Here is how I looked for the biaxial strain in the (0001) plane that brings the mean nearest-neighbour distance of Hg2AsI (R3m) to 2.677 Å, within 0.001 Å. All runs used PET-MAD-S 1.6 in UPET 0.3.1. Keep in mind that the calculations can only be done at -1.6, -0.8, 0, +0.8 and +1.6 %.

The first run, at 0 %, gave 2.690 Å. With the current value too high, and given that stretching a crystal usually moves its atoms apart, the sensible next step was −0.8 %. It produced 2.684 Å. Going by a straight line through the last two points, about −1.73 % should hit the target. The nearest setting, −1.6 %, gave 2.677 Å. Since that falls inside the tolerance, no further runs were needed. In total it took three runs.